Among 14 crystals of space group I4mm, a crystal is sought whose shear modulus is 127 GPa ± 4 GPa. Candidates are calculated one by one with MACE-MPA-0+D3(BJ) in MACE.

The table lists the volume per atom of each candidate as obtained in earlier calculations.

```
candidate    volume per atom (Å³)
ScBiTeO2                     17.9
Ac4BrCl3O4                   20.9
MgSn7O8                      17.9
Ba2Ca2BiAsS                  33.4
Ti2SnPbO6                    13.9
BaLaGaO4                     14.2
AlInO2                       15.2
LaY3I4O4                     24.2
ScBiSeO2                     16.4
Y2Sc2InN5                    12.9
YSc7In4N12                   12.0
Y4Cu4SeS3O4                  15.1
Y2Sc4InN7                    12.5
La3YI4O4                     25.0
```

Among crystals of space group I4mm, a larger volume per atom has in earlier results mostly gone with a lower shear modulus. The choice of candidates follows this rule. The first candidate is Ac4BrCl3O4, with a shear modulus of 32 GPa. The value is below the target, which calls for a smaller volume per atom. YSc7In4N12, at 12.0 Å³, gives 128 GPa. This is the crystal sought. The search is complete after two runs.